Target: a minimum direct gap of 4.83 eV, within 0.20 eV, among 12 crystals of space group I4_1/amd. Each candidate is calculated in turn with r2SCAN in GPAW 26.7.0.

The candidates and their formation energy, taken from earlier calculations:

```
candidate,formation energy (eV/atom)
CaHfN2,-1.69
LuVSe4,-1.12
YVO4,-3.28
ScAsO4,-2.44
YVSe4,-1.21
ZrO2,-3.72
CaCu2O2,-1.51
MgHfN2,-1.68
BaWO4,-2.83
BiVO4,-2.09
CsReO4,-2.07
HfSiS4,-1.18
```

Among crystals of space group I4_1/amd, a higher formation energy has mostly gone with a smaller minimum direct gap in earlier results. The choice is guided by this.

CaCu2O2 is calculated first. Its minimum direct gap comes out as 1.68 eV. To bring the result up, BaWO4 is calculated next, with a lower formation energy of −2.83 eV/atom. It gives 4.94 eV. This crystal is the one sought, and the search ends.